The search looks among 12 crystals that contain silicon for one with a maximum zone-centre phonon frequency without LO shift of 1002.59 cm⁻¹, within 30.00 cm⁻¹. Each candidate is calculated in turn with MACE-MPA-0 in MACE. The mean atomic mass of each candidate is already known. It is listed below.

| candidate | mean atomic mass (u) |
|---|---|
| SiGe6O8 (F-43m) | 39.5 |
| Si2SnPbO8 (Imm2) | 42.5 |
| Cu4SiGeSn2O12 (R3) | 39.2 |
| CeCo2SiGe (I4mm) | 71.7 |
| Co2PdPtSi4 (Pm) | 66.5 |
| LaNbSi2O8 (I-4m2) | 34.7 |
| ZrRuSi2Ge2 (C2) | 65.6 |
| TiRuSi4 (R-3m) | 43.5 |
| K2La2Si3O10 (I4/mmm) | 35.3 |
| ZrSiPb2O6 (Amm2) | 63.0 |
| Ta3Nb3Si4 (Amm2) | 93.4 |
| InAgSi2O6 (I-42m) | 37.5 |

Among crystals that contain silicon, a higher mean atomic mass mostly goes with a lower maximum zone-centre phonon frequency without LO shift, according to earlier results. The search made use of this.

The first calculation, for Co2PdPtSi4, gives 402.93 cm⁻¹. This falls short of the target. LaNbSi2O8 is chosen next, since its mean atomic mass of 34.7 u is lower. The result is 985.67 cm⁻¹. This crystal is therefore the one sought.